**Finding a suitable elastic constant C44 among crystals that contain tin**

Which of 11 crystals that contain tin has an elastic constant C44 of 44 GPa, within 2 GPa? The elastic constant C44 was calculated for one candidate at a time with PBEsol in the unnamed code. The mean nearest-neighbour distance of each candidate is known from earlier calculations and is listed in the table below.

```json
[
  {"candidate": "TiSi8SnC10 (R3m)", "mean nearest-neighbour distance (Å)": 1.90},
  {"candidate": "SnPb7 (P3m1)", "mean nearest-neighbour distance (Å)": 2.95},
  {"candidate": "PdPtSn2 (P-3m1)", "mean nearest-neighbour distance (Å)": 2.73},
  {"candidate": "V6SnSb (Pm-3)", "mean nearest-neighbour distance (Å)": 2.48},
  {"candidate": "Zn2SiSnP4 (I-4)", "mean nearest-neighbour distance (Å)": 2.32},
  {"candidate": "Si3GeSnC3 (R3m)", "mean nearest-neighbour distance (Å)": 1.95},
  {"candidate": "SrSn2Sb2 (P-3m1)", "mean nearest-neighbour distance (Å)": 3.06},
  {"candidate": "MgAg2SnSe4 (I-42m)", "mean nearest-neighbour distance (Å)": 2.58},
  {"candidate": "Sn3PbS4 (Pm-3m)", "mean nearest-neighbour distance (Å)": 2.89},
  {"candidate": "Ti3SnC (Pm-3m)", "mean nearest-neighbour distance (Å)": 2.27},
  {"candidate": "SnN (rock salt)", "mean nearest-neighbour distance (Å)": 2.42}
]
```

Among crystals that contain tin, a larger mean nearest-neighbour distance has in earlier results mostly gone together with a lower elastic constant C44, and the search makes use of this.

The first candidate is TiSi8SnC10, whose elastic constant C44 comes out as 66 GPa. To lower the result, a candidate with a larger mean nearest-neighbour distance is needed. Ti3SnC, at 2.27 Å, gives 44 GPa. This crystal meets the target within the tolerance and is the one sought.